The aim is to identify which of 13 films that contain arsenic has an electron affinity of 2.979 eV, within 0.050 eV. The electron affinity is calculated for one candidate at a time, using r2SCAN+rVV10 in the unnamed code.

Values of the mean nearest-neighbour distance from earlier calculations are available for each candidate and are shown in the table below.

```
candidate          crystal structure                     film  mean nearest-neighbour distance (Å)
BaMg2As2(11-20)                P-3m1                    6.7 Å                                2.756
In6SbAs2P3(10-10)               P31m                   19.2 Å                                2.576
ZnSnAsP(010)                      Cc                    8.1 Å                                2.408
Ga3As2P(100)                   I-4m2                    4.0 Å                                2.336
ZnInAsTe(11-20)                  R3m                    8.6 Å                                2.516
Al4As3P(10-10)                     –   14 Å, P at the surface                                2.391
GaInAs2(11-20)                  P3m1                   10.4 Å                                2.498
Mn2As2O7(110)                   C2/m                    5.2 Å                                1.753
NiAsO4(110)                   I4_1md                   13.2 Å                                1.803
AlAs(10-10)                        –  14 Å, As at the surface                                2.424
Co2As2O7(110)                   C2/m                    5.0 Å                                1.743
In3SbAsP(100)                   Imm2                    8.7 Å                                2.615
Al5As3P2(11-20)                  R3m                    8.0 Å                                2.378
```

Earlier results for films that contain arsenic show that those with a larger mean nearest-neighbour distance mostly have a smaller electron affinity. This relation is used to guide the choice of candidates. The first calculation is carried out for ZnSnAsP(010) and yields an electron affinity of 4.464 eV. This is too high, so a crystal with a larger mean nearest-neighbour distance is chosen next: BaMg2As2(11-20), with a mean nearest-neighbour distance of 2.756 Å. It gives 2.979 eV. This is the crystal that was sought, and the search concludes here.